Runs with PBEsol in VASP are used to find the biaxial strain in the (10-10) plane that brings the mean nearest-neighbour distance of Cr2O3 (R-3c) to 1.9223 Å, within 0.0010 Å. Calculations are available only at -2, -1, 0, +1 and +2 %.

At 0 %, the first run gives 1.9394 Å.

The value so far is too high. Since stretching a crystal usually moves its atoms apart, the next setting is -2 %, which gives 1.9229 Å. The result is within the tolerance, and no further run is needed.